We look for a crystal with a maximum zone-centre phonon frequency without LO shift of 440.74 cm⁻¹, within 20.00 cm⁻¹, among 10 crystals of space group Cm, calculating one candidate after another with PET-MAD-S 1.6 in UPET.

Here are the candidates alongside their volume per atom, as found in earlier calculations.

```
candidate   volume per atom (Å³)
Si4GeC5                     10.7
Mg10Al3Tl                   21.6
Hf2Ti2CN3                   10.8
TiNbCN                      10.5
Al3GaB2P6                   17.3
Ga2B2PN3                    10.2
Si2Ge3C5                    11.4
Zr3Ti3C2N4                  11.1
Al2InAsP2                   22.9
ZrHfTi2N4                   10.8
```

Previous results for crystals of space group Cm suggest a useful rule: where the volume per atom is larger, the maximum zone-centre phonon frequency without LO shift is mostly lower. The search makes use of this. First up is Ga2B2PN3: its maximum zone-centre phonon frequency without LO shift comes out at 983.35 cm⁻¹. The last result is too high. Going to a larger volume per atom means Al2InAsP2, with 22.9 Å³, and its result is 430.42 cm⁻¹. That settles it: this is the crystal that meets the target of 440.74 cm⁻¹.